This section determines the share of Pd replaced by Cu required for Pd (fcc) to reach a volume per atom of 11.797 Å³ within 0.100 Å³. All runs were performed in LAMMPS at the MEAM level. Of all conceivable settings, runs are possible only at 0, 25, 50, 75 and 100 %.

An initial calculation at 50 % resulted in 12.704 Å³. A value above the target was obtained, and one run alone gives no direction, so 25 % was tried next, with the result 13.798 Å³. From a straight line through the last two points, the target is expected at approximately 71 %, so the nearest available setting, 75 %, was used next, giving 12.047 Å³. Since the target was approached but not reached, the setting was taken further to 100 %, where 11.793 Å³ was obtained. The target of 11.797 Å³ is thereby met within the tolerance, and the search was stopped. An exact value of 11.797 Å³ would be expected at approximately 99.6 %, by interpolation between the runs.